This section determines the share of In replaced by Al at which In5Sb2P3 (Cm) attains a Poisson's ratio of 0.2631, with a tolerance of 0.0020. All runs use PET-MAD-S 1.6 in UPET 0.3.1. Only the settings 40, 60, 80 and 100 % can be computed.

We begin at 80 %. The result is 0.2689.

With the value above the target, a probe at 100 % follows. It returns 0.2586. No available setting meets the target of 0.2631. The two neighbouring settings 80 % and 100 % give results on either side of it. Both miss the tolerance. The nearest result is that of 100 %, which gives 0.2586. Linear interpolation places the target at about 91 %.